Finding the strain along [010] under uniaxial stress at which Sc2GaInO6 (Cm) reaches a chosen density

We wish to determine the strain along [010] under uniaxial stress that brings the density of Sc2GaInO6 (Cm) to 5.02 g/cm³, to within 0.01 g/cm³. The calculations are made in MACE with MACE-MPA-0. It should be kept in mind that runs are possible at -1.5, -0.75, 0, +0.75 and +1.5 % and at no other settings.

The first run, at +0.75 %, gives 4.89 g/cm³.
Our result is too low, and we use what is known to decide the next step. As stretching a crystal usually lowers its density, the appropriate setting is 0 %. With it we obtain 4.93 g/cm³.
A straight line through the last two results reaches the target at about -1.69 %. The nearest available setting is -1.5 %, which gives 5.02 g/cm³.
Since this value is close enough to the target of 5.02 g/cm³, the search is complete. It took three runs.